The thickness of a film with (110) faces required for a prescribed band gap in SrC2 (I4/mmm)

At which thickness of a film with (110) faces does SrC2 (I4/mmm) attain a band gap of 1.776 eV within 0.020 eV? I address this question with PBE in GPAW. For this question I was limited to 5.8, 8.7, 11.6 and 14.6 Å.

The initial run at 14.6 Å gives a value of 1.691 eV. I began at an extreme of the setting range and obtained a value below the target. That left settings on one side only, and I continued with 11.6 Å, which yielded 1.730 eV. Moving on in the same direction to 5.8 Å, since the last step fell short, I find 1.996 eV. The runs at 5.8 Å and 11.6 Å enclose the target. A run at 8.7 Å in between yields 1.787 eV. This matches the target of 1.776 eV within the tolerance, so I stopped the search after four runs.